Which of 9 crystals with the rock-salt structure that contain carbon has a transverse speed of sound of 5.290 km/s, within 0.100 km/s? Candidates are calculated one by one with PET-OMat-S in UPET. Known mean atomic mass for each candidate:

| candidate | mean atomic mass (u) |
|---|---|
| SiC | 20.0 |
| VC | 31.5 |
| CrC | 32.0 |
| SnC | 65.4 |
| TaC | 96.5 |
| ZrC | 51.6 |
| NbC | 52.5 |
| TiC | 29.9 |
| HfC | 95.3 |

Guide for the selection: in earlier results for crystals with the rock-salt structure that contain carbon, mean atomic masses and transverse speeds of sound mostly move in opposite directions.

1. First candidate: NbC. Transverse speed of sound: 4.434 km/s.
2. Result too low. Next candidate CrC, mean atomic mass 32.0 u, lower than before. Result 5.317 km/s.

Search closed. CrC reaches 5.317 km/s against a target of 5.290 km/s.